## The strain along [010] under uniaxial stress at which ZrTiSi4 (Amm2) reaches a given mean nearest-neighbour distance

Goal: the strain along [010] under uniaxial stress where ZrTiSi4 (Amm2)'s mean nearest-neighbour distance comes to 2.5464 Å, within 0.0006 Å. Calculations are done with PBE in VASP. The choice of setting is limited to -1, -0.5, 0, +0.5 and +1 %.

We begin at 0 % and get 2.5437 Å.

The current value is too low. Physics tells us that stretching a crystal usually moves its atoms apart. This points to +0.5 %, which gives 2.5467 Å.

The value lies within the tolerance, so we stop.